This memo reports a search among 12 crystals that contain gallium for one with an effective electron mass of 0.35 mₑ, to within 0.01 mₑ. Candidates are calculated one after another with TASK using GPAW. Relaxation of the crystal structures had been carried out with PBEsol beforehand.

Known values of the band gap, from earlier calculations, are as follows.

| candidate | structure | band gap (eV) |
|---|---|---|
| GaP | zinc blende | 2.4 |
| AlGa2N3 | Cc | 3.8 |
| Ga2InN3 | I-4m2 | 1.6 |
| Al2GaAs3 | I-4m2 | 2.4 |
| AlGaCu2O4 | Pnnm | 2.3 |
| AlGaInP3 | P3m1 | 2.2 |
| GaN | zinc blende | 2.9 |
| ScAlGaInO6 | Cm | 4.8 |
| AlGaO3 | R3m | 4.7 |
| GaAl3N4 | Pm | 5.0 |
| GaAs | zinc blende | 1.6 |
| Ga2CdS4 | I-4 | 3.8 |

Earlier results for crystals that contain gallium show that those with a larger band gap mostly have a larger effective electron mass. This guides the choice of candidates. AlGa2N3 was calculated first and gives 0.24 mₑ. That is too low, so a crystal with a larger band gap is next: ScAlGaInO6, with a band gap of 4.8 eV. It gives 0.42 mₑ. Drawing a straight line through the last two points places the target near a band gap of 4.4 eV. AlGaO3 (4.7 eV) is nearest among those left and gives 0.35 mₑ. The crystal meets the requirement, so no further candidates are checked. Total: three runs.